Calculations with PBEsol in Quantum ESPRESSO are used to find the pressure at which the minimum direct gap of ZnTe (wurtzite) comes to 1.473 eV, within 0.020 eV. The available runs cover 0, 2, 4 and 6 GPa and nothing in between.

Starting from 0 GPa, the calculation gives 1.289 eV. With the first run at an extreme setting already falling short, the search can move in one direction only. It continues with 4 GPa and obtains 1.592 eV.

The last two results, joined by a straight line, suggest about 2.4 GPa. At 2 GPa, the nearest setting on offer, the value is 1.460 eV. This lies close enough to the target to end the search.